The search described here concerns the biaxial strain in its plane at which the minimum direct gap of Mo2SeS3 (single layer) attains 2.20 eV, allowing a deviation of 0.01 eV. It relies on calculations with HSE06@PBE, run in GPAW. Structural relaxation preceded these calculations and was performed with PBE. Results can be obtained at -0.8, 0, +0.8 and +1.6 %, and at no other settings.

A first calculation is carried out at 0 % and returns 2.10 eV.
The value falls short of the target, but one run gives no indication of the direction to take. A second run at +1.6 % gives 1.90 eV.
Drawing a straight line through the two most recent runs gives an estimate of about −0.80 %. Of the available settings, −0.8 % lies nearest, and the run there gives 2.19 eV.
With this result the target of 2.20 eV is met within the tolerance, and the search is complete.